At which biaxial strain in the (001) plane does the band gap of HfGe3O8 (Cmmm) reach 4.16 eV, within 0.02 eV? I answer this with HSE06@PBE calculations in GPAW. For the structures, I used the result of a relaxation with r2SCAN done before these runs. The available settings are -3.6, -2.4, -1.2 and 0 %. I cannot run the calculation at any other value.

My first run is at 0 % and gives 3.75 eV. Run one was made at the extreme setting and fell short of the target. With the remaining settings all on one side, −2.4 % came next. Its result was 4.03 eV. From the last two runs, a linear estimate gives roughly −3.5 %. I use −3.6 %, as close as the settings allow, and get 4.17 eV. With 4.17 eV at −3.6 %, the target of 4.16 eV is reached within tolerance after three runs.